Searching among crystals with the wurtzite structure for a crystal with a given maximum zone-centre phonon frequency without LO shift

Question: which of these 11 crystals with the wurtzite structure reaches a maximum zone-centre phonon frequency without LO shift of 178 cm⁻¹, within 10 cm⁻¹? I answer it by calculating candidates one by one with PBE+D3(BJ) in VASP. The table below shows the bulk modulus for every candidate, taken from earlier calculations.

```
candidate,bulk modulus (GPa)
InN,128
InAs,54
AlAs,73
AlSb,54
GaN,180
ZnO,137
CdS,59
InSb,42
ZnSe,63
CdSe,50
InP,65
```

In earlier results for crystals with the wurtzite structure, the maximum zone-centre phonon frequency without LO shift is mostly higher when the bulk modulus is higher. This tells me which candidate to try. I start with InN, whose maximum zone-centre phonon frequency without LO shift comes out as 555 cm⁻¹. The value is too high, so the next candidate is InSb, with a lower bulk modulus of 42 GPa. It yields 175 cm⁻¹. This crystal meets the requirement, and the search ends.